This section searches 9 crystals of two elements for an isotopically pure lattice thermal conductivity at 300 K of 223.25 W/(m K) within 9.00 W/(m K), calculating one candidate after another with PBEsol in Quantum ESPRESSO.

Values of Debye temperature for the candidates, from earlier calculations:

| candidate | structure | elastic Debye temperature (K) |
|---|---|---|
| PbS | rock salt | 229.41 |
| InAs | zinc blende | 234.17 |
| SrS | rock salt | 336.51 |
| AlN | P4_2/mnm | 832.01 |
| BN | wurtzite | 1903.94 |
| GeC | R-3m | 685.43 |
| ZnF2 | rutile | 396.11 |
| MgSe | NiAs type | 350.75 |
| AlSb | zinc blende | 281.78 |

For crystals of two elements, earlier results indicate that the isotopically pure lattice thermal conductivity at 300 K is mostly higher where the Debye temperature is higher. The search uses this as a guide.

The first run, on BN, yields 1287.53 W/(m K). The result exceeds the target. The next candidate has a lower Debye temperature: ZnF2 (396.11 K), giving 7.53 W/(m K). A straight line through the last two results puts the target at a Debye temperature of about 650.23 K. Of the crystals left, GeC comes nearest, with 685.43 K, and gives 213.11 W/(m K). From a straight line through the two latest results, the Debye temperature sought is about 699.70 K, so AlN, whose Debye temperature of 832.01 K is nearest among those remaining, is calculated next. It gives 221.14 W/(m K). This is the crystal sought. The search is complete after four runs.